The aim of this part of the work was to locate the share of Ni replaced by Pt for which the mean nearest-neighbour distance of NiSe2 (CdI2 type) equals 2.43 Å within a tolerance of 0.01 Å. The calculations were carried out with rVV10 in the unnamed plane-wave code. Since runs are possible only at 0, 33.3, 66.7 and 100 %, the answer is restricted to these values.

We began at 66.7 %, where the calculation yields 2.49 Å. The result lies above the target. Because one run alone does not indicate the direction of change, we carried out a second calculation at 100 %, which yields 2.57 Å. From a linear estimate through the previous two runs, the target should lie at about 42 %. The closest setting that can be used is 33.3 %, and it gives 2.46 Å. A straight line through the last two results reaches the target at about 15 %. The nearest available setting is 0 %, which gives 2.43 Å. The result is thus within the tolerance, and the search concluded after four runs in total.